## Strain along [1-100] under uniaxial stress as a handle on the density of AlGaInSb3 (P3m1)

We look for the strain along [1-100] under uniaxial stress at which AlGaInSb3 (P3m1) has a density of 5.241 g/cm³, within 0.005 g/cm³, using PBEsol in Quantum ESPRESSO. Only the settings -2, -1, 0, +1 and +2 % are available for runs.

The search begins with a run at 0 %, which gives 5.192 g/cm³.

Our value is too low. It is known that stretching a crystal usually lowers its density. Following that, we try -1 % and obtain 5.213 g/cm³.

A straight line through the two latest results hits the target at about -2.3 %. The closest setting is -2 %, with a result of 5.238 g/cm³.

The result lies within the tolerance, and the search is done after three runs.